We search 14 crystals of space group P4/mmm that contain carbon for one with a Fermi velocity of 7.120 ×10⁵ m/s, within 0.100 ×10⁵ m/s, and calculate each candidate in turn with LDA in SIESTA. For each candidate, we already know the volume per atom from previous calculations. The table collects these values.

| candidate | volume per atom (Å³) |
|---|---|
| V2CN | 8.47 |
| NbAlC2 | 10.26 |
| HfTaC2 | 11.32 |
| ZrVC2 | 10.67 |
| HfTiC2 | 10.97 |
| TiVC2 | 9.14 |
| Zr2CN | 12.10 |
| ZrTaC2 | 11.53 |
| HfNbC2 | 11.39 |
| ZrNbC2 | 11.64 |
| ZrTiC2 | 11.24 |
| ZrWC2 | 11.12 |
| TaNbC2 | 10.83 |
| Zr2PC | 15.20 |

Among crystals of space group P4/mmm that contain carbon, a larger volume per atom mostly goes with a higher Fermi velocity, according to earlier results. This guides which candidate we try.

For NbAlC2, the first candidate, we get 4.819 ×10⁵ m/s. The value falls short, and Zr2CN (volume per atom 12.10 Å³, which is larger) comes next, giving 8.077 ×10⁵ m/s. From the last two points, a straight line gave about 11.56 Å³ for the volume per atom at the target. ZrTaC2, with 11.53 Å³, was nearest among those left and gave 7.566 ×10⁵ m/s. Fitting a straight line to the last two results gives about 11.03 Å³ for the volume per atom. The closest candidate left is HfTiC2 (10.97 Å³), which yields 5.273 ×10⁵ m/s. A straight line through the last two results puts the target at a volume per atom of about 11.42 Å³. Of the crystals left, HfNbC2 comes nearest, with 11.39 Å³. It gives 7.058 ×10⁵ m/s. So this crystal is the one we look for, found after five runs.